The question was at which biaxial strain in the (0001) plane the volume per atom of SiGe (wurtzite) reached 22.26 Å³, within 0.06 Å³. We answered it with SevenNet-l3i5 calculations in SevenNet 0.13.0. The answer had to come from runs at 0, +1.2, +2.4 and +3.6 %. Those were the only settings allowed.

First we tried +3.6 %. That gave 23.08 Å³.
Stretching a crystal usually gives it more volume. The value so far was too high, so this fixed the side to search. We ran +2.4 % and obtained 22.68 Å³.
We drew a straight line through the last two results. It hit the target near +1.1 %. We ran the closest setting, +1.2 %, and got 22.30 Å³.
The target was 22.26 Å³, and this result fell within the tolerance. The search ended.

For reference, every run is listed below in the order it was made.

| strain (%) | volume per atom (Å³) |
|---|---|
| 3.6 | 23.08 |
| 2.4 | 22.68 |
| 1.2 | 22.30 |